The aim here is to find the strain along [111] under uniaxial stress at which Cs2RbInF6 (Fm-3m) attains a volume per atom of 21.00 Å³, to within 0.01 Å³. The answer comes from calculations with PBEsol, run in the unnamed plane-wave code. Calculations are available only at the following settings: -4.5, -3, -1.5 and 0 %.

The first run, at -3 %, gives 20.88 Å³. It is well established that stretching a crystal usually gives it more volume. As the current result was too low, the setting -1.5 % was the sensible next choice, and it returned 20.94 Å³. A linear estimate from the two most recent results points to roughly 0.0 %. The closest setting that can be used is 0 %, and it yields 20.99 Å³. This meets the target within the tolerance, and three runs were needed in all.